Adjusting biaxial strain in the (0001) plane to reach a target density for PtRu (R-3m)

At which biaxial strain in the (0001) plane does the density of PtRu (R-3m) reach 16.803 g/cm³, within 0.020 g/cm³? I answer this with r2SCAN calculations in VASP. Runs are possible at -0.5, 0, +0.5 and +1 %, and at no settings outside this list.

My first run is at 0 % and gives 17.048 g/cm³. At this point the result was too high. It is known that stretching a crystal usually lowers its density, so the next run used +0.5 % and gave 16.933 g/cm³. A straight line through the last two runs reaches the target at about +1.07 %. The nearest available setting is +1 %, which gives 16.817 g/cm³. That is within the tolerance, so the search stops here.